Finding the pressure that gives GeO2 (rutile) the wanted mean nearest-neighbour distance

For GeO2 (rutile), we search for the pressure that gives a mean nearest-neighbour distance of 1.9033 Å within 0.0005 Å, calculating each setting with PBE in CP2K. Keep in mind that calculations are available only at 0, 1.5, 3 and 6 GPa, so the answer has to be one of these settings.

We start at 6 GPa and obtain 1.8958 Å.

So far the result is too low. Recall that pressure usually brings the atoms closer together. Following that, we try 1.5 GPa next and obtain 1.9035 Å. That is within the tolerance, which ends the search after two runs.